## Locating a wanted elastic constant C13 among crystals that contain indium

The task is to find, among 11 crystals that contain indium, a crystal whose elastic constant C13 lies within 4.00 GPa of 92.89 GPa. Candidates are calculated one after the other with SevenNet-0+D3(BJ) in SevenNet. For each candidate, the formation energy is already known from earlier calculations and is given below.

```
candidate,structure,formation energy (eV/atom)
In2TeSe,P-3m1,-0.3683
Ga3InS4,P3m1,-0.6753
In2TeSe,P3m1,-0.3687
ScIn3O6,P-3m1,-2.0732
AlGaIn2Se6,P-6m2,-0.5133
ScInO3,R3m,-2.6134
Ga2In2Se3S,P3m1,-0.5365
Y2GaInO6,P-6m2,-2.7391
ScIn3O6,R3,-2.1558
AlGaIn2O6,R-3,-2.0198
In6BSb7,R3,0.0848
```

Since earlier results for crystals that contain indium show that those with a higher formation energy mostly have a lower elastic constant C13, the formation energy of each candidate offered a guide to where its elastic constant C13 would lie.

1. The first result is that of AlGaIn2O6: 73.85 GPa.
2. With the value too low, a candidate with a lower formation energy follows. ScInO3, whose formation energy is -2.6134 eV/atom, gives 91.22 GPa.

This crystal is the one that was looked for, and the search ends after two runs.